**Searching crystals of space group P-3m1 that contain platinum for a target density of states near the Fermi level**

Target: a density of states near the Fermi level of 1.85 states/eV per atom, tolerance 0.06 states/eV per atom, among 11 crystals of space group P-3m1 that contain platinum. The calculations use r2SCAN in VASP 6.6.1 and treat one candidate at a time.

The following list shows the mean atomic mass, known for all candidates.

```json
[
  {"candidate": "Ga3Pt2", "mean atomic mass (u)": 119.87},
  {"candidate": "FeNi2Pt", "mean atomic mass (u)": 92.08},
  {"candidate": "PdPt", "mean atomic mass (u)": 150.75},
  {"candidate": "PdPtTe2", "mean atomic mass (u)": 139.18},
  {"candidate": "PdPt2", "mean atomic mass (u)": 165.53},
  {"candidate": "PtGe", "mean atomic mass (u)": 133.86},
  {"candidate": "Al3Pt2", "mean atomic mass (u)": 94.22},
  {"candidate": "PdPtS2", "mean atomic mass (u)": 91.41},
  {"candidate": "Cu2Pt", "mean atomic mass (u)": 107.39},
  {"candidate": "PdPtSe2", "mean atomic mass (u)": 114.86},
  {"candidate": "Pt3Mo2", "mean atomic mass (u)": 155.43}
]
```

Earlier results on crystals of space group P-3m1 that contain platinum guide the selection. Where the mean atomic mass is higher, the density of states near the Fermi level is mostly higher as well. The first candidate is PdPtTe2, with a density of states near the Fermi level of 0.48 states/eV per atom. The result stays under the target. The next candidate, PdPt2, has a higher mean atomic mass (165.53 u) and gives 1.82 states/eV per atom. The result matches the target of 1.85 states/eV per atom within the tolerance. This is the crystal the search looks for.